The target is a density of 2.161 g/cm³ for Na3BN2 (P2_1/c), with a tolerance of 0.004 g/cm³. We vary the biaxial strain in the (100) plane and compute each setting with r2SCAN in VASP. We restrict the calculations to the settings -1.6, -0.8, 0, +0.8 and +1.6 %, since the setup admits no others.

At 0 %, the first calculation yields 2.203 g/cm³. So far the value is too high. We know that stretching a crystal usually lowers its density. The next run therefore uses +1.6 % and returns 2.160 g/cm³. With this result inside the tolerance around the target of 2.161 g/cm³, the search concludes after two runs. We interpolate between the runs and find 2.161 g/cm³ at about +1.563 %.